Which of 16 films with (100) faces has an ionisation energy of 11.3 eV, within 0.1 eV? The ionisation energy is calculated with HSE06@PBE in GPAW, one candidate at a time. Structures were relaxed beforehand with PBEsol.

Previous calculations provide the band gap for each candidate, shown in the table.

| candidate | crystal structure | film | band gap (eV) |
|---|---|---|---|
| ZnCl2(100) | Pna2_1 | 12.8 Å | 4.729 |
| ZnCdO2(100) | Pmn2_1 | 5.1 Å | 2.547 |
| MgZnGe3O8(100) | – | 10 Å, Zn at the surface | 5.013 |
| AlGa2AsP2(100) | I-4m2 | 7.8 Å | 1.810 |
| Nb2O5(100) | C2/m | 12.9 Å | 3.379 |
| TeSe5(100) | C2 | 10.5 Å | 1.320 |
| MgTa2O6(100) | P4_2/mnm | 7.1 Å | 5.174 |
| Zn2HgSeS2(100) | Imm2 | 3.9 Å | 3.035 |
| Si5Sn(100) | I-4m2 | 4.0 Å, H-capped | 2.235 |
| Hf2SO3(100) | – | 10 Å, S at the surface | 2.627 |
| ZrO2(100) | Pca2_1 | 10.5 Å | 5.450 |
| RbC2N3(100) | Pbcm | 8.6 Å | 5.661 |
| MgF2(100) | rutile | 4.6 Å | 8.671 |
| AlGa2As3(100) | Imm2 | 8.1 Å | 1.678 |
| GaAlN2(100) | Pmn2_1 | 6.3 Å | 3.602 |
| ZnO(100) | P4_2/mnm | 5.5 Å | 3.230 |

Guide for the choice: in earlier results for films with (100) faces, the ionisation energy was mostly higher where the band gap was larger.

First run: AlGa2As3(100), giving 5.5 eV. Since that is too low, MgF2(100), with a larger band gap of 8.671 eV, is next. Result: 11.3 eV. This is the crystal that was looked for. Total: two runs.